### Choosing the biaxial strain in the (001) plane that gives NaGdO2 (I4_1/amd) a wanted maximum zone-centre phonon frequency without LO shift

We want the biaxial strain in the (001) plane at which NaGdO2 (I4_1/amd) has a maximum zone-centre phonon frequency without LO shift of 405.43 cm⁻¹, give or take 0.70 cm⁻¹. To find it we run PET-OMat-S calculations with UPET 0.3.1. We're limited here, because the only settings available for a run are 0, +1, +2 and +3 %.

We start at 0 %, which gives 391.39 cm⁻¹. An extreme setting was tried first, and its value is too low. The search therefore moves to the remaining side, starting with +2 %, which yields 400.48 cm⁻¹. A straight line through the last two runs reaches the target at about +3.1 %. The nearest setting we can use is +3 %, and it gives 405.86 cm⁻¹. So we have hit the target of 405.43 cm⁻¹ within the tolerance, and it took three runs in total.